The thickness of a film with (11-20) faces at which HfSiC2 (R3m) reaches a target surface energy

The aim is to find the thickness of a film with (11-20) faces at which the surface energy of HfSiC2 (R3m) reaches 1.62 J/m², to within 0.02 J/m². The surface energy is calculated with r2SCAN in GPAW 26.7.0. Calculations are available only at the following settings: 5, 6.6, 8.3 and 9.9 Å.

The first run, at 6.6 Å, gives 1.67 J/m². This is too high, and one run does not show which way to move, so a second run is made at 8.3 Å. It gives 1.62 J/m². As this falls within the tolerance, the search is complete.